I want the biaxial strain in the (0001) plane that brings the Poisson's ratio of SrGaGeH (P3m1) to 0.1682, within 0.0008, and I find it through PBEsol calculations in Quantum ESPRESSO. Calculations can be run at 0, +0.5, +1 and +1.5 %, but not at values in between or beyond these.

At 0 %, the first calculation yields 0.1794. Because the first run, at the end of the range, gave a value that was too high, I could only move in one direction. I chose +0.5 % and obtained 0.1740.

A straight line through the last two runs reaches the target at about +1.04 %. The nearest available setting is +1 %, which gives 0.1687. With that, the target is met and no further runs are needed.